### Screening crystals of space group R-3m by refractive index

The question is which of 9 crystals of space group R-3m has a refractive index of 2.21, within 0.01. We calculate the refractive index one candidate at a time, with PBE in VASP 6.6.1.

For each candidate the band gap is known from earlier calculations, and the values are as follows.

| candidate | band gap (eV) |
|---|---|
| CsLuS2 | 2.10 |
| Sr2NCl | 1.94 |
| YAlN2 | 0.72 |
| NaLuS2 | 2.31 |
| RbLuS2 | 2.32 |
| KLuS2 | 2.35 |
| CaMgS2 | 2.76 |
| Ca3ZnO4 | 3.00 |
| KBiO2 | 0.93 |

Among crystals of space group R-3m, a larger band gap has mostly gone with a lower refractive index in earlier results. We use this to decide which candidate to try.

First we calculate YAlN2 and obtain 2.84. That is too high, so we turn to a crystal with a larger band gap: Ca3ZnO4, whose band gap is 3.00 eV. It gives 2.04. From a linear estimate based on the last two results, the target lies at a band gap of about 2.52 eV. The nearest remaining candidate, KLuS2 with 2.35 eV, gives 2.21. With this crystal the target of 2.21 is met, and the search ends after three runs.